Screening crystals of space group R3m that contain platinum for a target density of states near the Fermi level

This search covers 13 crystals of space group R3m that contain platinum. The target density of states near the Fermi level is 0.48 states/eV per atom, with a tolerance of 0.03 states/eV per atom. One candidate at a time is calculated with PBE, using the unnamed plane-wave code.

The following table lists the volume per atom of the candidates. Each value is taken from earlier calculations.

```
candidate   volume per atom (Å³)
CrCd2NiPt2                19.609
LaZnGaPt                  21.871
CaZnGaPt                  21.201
Fe2Co3Pt3                 13.327
CrCd2FePt2                20.007
Co3Cu2Pt3                 13.316
Cu3AgPt                   14.039
MnCrCd2Pt2                20.567
SrZnGaPt                  23.195
VCrCd2Pt2                 20.203
Ni2Pd2Pt3                 14.411
Co3Ni2Pt3                 13.074
BaZnGaPt                  25.001
```

Earlier results for crystals of space group R3m that contain platinum show a pattern. Those with a larger volume per atom mostly have a lower density of states near the Fermi level. This guides our choice among them.

We start with MnCrCd2Pt2. The calculation gives 0.59 states/eV per atom. This result is too high. A crystal with a larger volume per atom is tried next. That is LaZnGaPt, with a volume per atom of 21.871 Å³. It gives 0.64 states/eV per atom. Against the rule of thumb, LaZnGaPt moved the value away from the target. The volume per atom is therefore not the only thing that matters. The search proceeds. Since the result is too high, the next candidate has a larger volume per atom. It is SrZnGaPt, whose volume per atom is 23.195 Å³. The calculation gives 0.48 states/eV per atom. This value is close enough to 0.48 states/eV per atom. The search is complete after three runs.